Adjusting the share of Se replaced by Te to obtain a chosen lattice parameter b for Cd4Se3S (Pmm2)

The aim is to find the share of Se replaced by Te at which the lattice parameter b of Cd4Se3S (Pmm2) reaches 8.5892 Å, within 0.0200 Å. Calculations with LDA in VASP 6.6.1 are used to answer this. Runs can be performed at 0, 33.3, 66.7 and 100 %, and at no settings in between.

At 0 %, the first calculation gives a value of 8.4381 Å. The opening run sat at one end of the available settings, and the value it produced was too low. The remaining candidates all lie on one side, so 66.7 % comes next. Its result is 8.7379 Å. According to a straight line through the previous two runs, the target lies at about 34 %. At 33.3 %, the setting closest to this, the calculation gives 8.5856 Å. This meets the target of 8.5892 Å within the tolerance, so the search stops after three runs.